### Searching crystals of space group Pnma for a target formation energy

Which of 9 crystals of space group Pnma has a formation energy of -1.54 eV/atom, within 0.07 eV/atom? The formation energy is calculated with rev-vdW-DF2 in VASP 6.6.1, one candidate at a time. The table lists the volume per atom of every candidate, as known from earlier calculations.

```
candidate,volume per atom (Å³)
LaScO3,13.33
SnSO4,13.69
GeTe,27.03
BiSeCl,27.95
Sb2Se3,27.36
Y2Se3,24.22
LiCoPO4,9.85
GeS,20.81
GeSe,23.59
```

The choice is guided by earlier results for crystals of space group Pnma: a larger volume per atom mostly means a higher formation energy. The first run, for LaScO3, gives -3.79 eV/atom. Below the target, so a larger volume per atom is needed: GeTe, at 27.03 Å³, gives -0.09 eV/atom. The last two results, joined by a straight line, point to a volume per atom near 21.66 Å³. GeS, at 20.81 Å³, comes nearest and gives -0.40 eV/atom. Too high, hence SnSO4, with volume per atom 13.69 Å³, which is smaller. It gives -1.53 eV/atom. This matches -1.54 eV/atom within the tolerance, so this crystal is the one looked for.